### Finding a crystal with a chosen transverse speed of sound among crystals with the cubic perovskite structure

We look for a crystal among 12 crystals with the cubic perovskite structure whose transverse speed of sound is 1.51 km/s, to within 0.09 km/s. Each candidate is calculated in turn with PET-OMAD-S, using UPET 0.3.1. The following table lists the candidates together with their known mean atomic mass.

```
candidate  mean atomic mass (u)
RbPbI3                   134.67
SnPbO3                    74.78
RbHgBr3                  105.15
CsCaH3                    35.20
SrHfO3                    62.82
SrWO3                     63.89
SrSnO3                    50.87
CsPbCl3                   89.29
PbTiO3                    60.61
NaZnF3                    29.07
KHgCl3                    69.21
LaGaSe3                   89.11
```

Among crystals with the cubic perovskite structure, a higher mean atomic mass has mostly gone together with a lower transverse speed of sound in earlier results. The search uses this as a guide. A first calculation, for SrHfO3, yields 3.62 km/s. The result lies above the target. We therefore move to a higher mean atomic mass and calculate RbPbI3 (134.67 u), which yields 1.19 km/s. That is below the target, so we choose RbHgBr3, whose mean atomic mass of 105.15 u is lower. It gives 1.32 km/s. The result lies below the target. We therefore move to a lower mean atomic mass and calculate CsPbCl3 (89.29 u), which yields 1.54 km/s. The result for CsPbCl3, 1.54 km/s, meets the target, so the search ends here.